### Screening crystals that contain gallium by effective hole mass

We now seek, among 13 crystals that contain gallium, a crystal with an effective hole mass of 0.50 mₑ, allowing 0.04 mₑ. The effective hole mass is obtained with WC in SIESTA for one candidate after another. Before these calculations were made, the structures were relaxed with PBE, a different method. For each candidate, the minimum direct gap is already known from previous calculations, and the table below gathers them.

```
candidate	structure	minimum direct gap (eV)
GaAlN2	Pmn2_1	2.785
Ga6AsP5	Cm	1.016
AlGa5As2P4	P3m1	0.782
Al2Ga3P5	I-4m2	1.443
GaBP2	P3m1	1.015
Al3Ga3AsP5	Pmm2	1.464
Al2GaInN4	Pm	1.620
LuScGa2O6	P-3m1	2.562
Al2Ga3N5	I-4m2	2.345
Al2Ga3As5	I-4m2	0.723
Al6GaAs6P	Imm2	1.366
Ba2TaGaO6	P4/mmm	1.687
ScGaIn2N4	P3m1	0.842
```

The choice is guided by what earlier results show for crystals that contain gallium: a larger minimum direct gap usually comes with a larger effective hole mass.

The search starts with AlGa5As2P4. Its effective hole mass is 0.17 mₑ.

The value falls short, so we pick Al6GaAs6P, whose minimum direct gap is larger at 1.366 eV. It yields 0.25 mₑ.

The result lies below the target. We therefore turn to a crystal with a larger minimum direct gap, namely Ba2TaGaO6 (1.687 eV), and obtain 1.37 mₑ.

A straight line through the last two points meets the target at a minimum direct gap of about 1.438 eV. The nearest candidate left, Al2Ga3P5 with 1.443 eV, gives 0.25 mₑ.

By a linear estimate the target should lie at a minimum direct gap of about 1.497 eV. No remaining candidate is closer than Al3Ga3AsP5, at 1.464 eV, and its result is 0.26 mₑ.

Too low. Following the rule of thumb, we choose Al2GaInN4, whose minimum direct gap of 1.620 eV is larger, and find 0.53 mₑ.

The calculation for Al2GaInN4 gives 0.53 mₑ, which meets the target. In all, six runs were needed.